Target: a mean nearest-neighbour distance of 2.4317 Å, within 0.0300 Å, among 8 crystals of space group Cm. Each candidate is calculated with PBEsol in VASP 6.6.1, one after the other.

Already known for every candidate is the mean atomic mass, listed here:

```
candidate      mean atomic mass (u)
Zn4TeSe2S                     72.39
In5SbAs4                      99.55
AlNiAg3                       81.86
Zn2SnO3                       49.58
MgZn4CdO6                     41.19
Sc2Ge2Te4Se                   91.62
Al3In3Sb3As2P                 80.96
Zr3Ti3N4                      47.33
```

The choice of candidate follows a trend from earlier results for crystals of space group Cm: where the mean atomic mass is higher, the mean nearest-neighbour distance is mostly larger as well.

For Zr3Ti3N4, the first candidate, the result is 2.1020 Å. Since the value is below the target, a crystal with a higher mean atomic mass is chosen next. This is Zn4TeSe2S, at 72.39 u, and it gives 2.4013 Å. The linear estimate from the last two results is a mean atomic mass of about 74.94 u. The closest remaining candidate is Al3In3Sb3As2P, with 80.96 u. It gives 2.5651 Å. The search ends without a match. Based on the results so far and the rule that guided the search, the wanted crystal should have a mean atomic mass between 72.39 u and 80.96 u, but none of the untried candidates falls in this range. The closest result came from Zn4TeSe2S, with 2.4013 Å.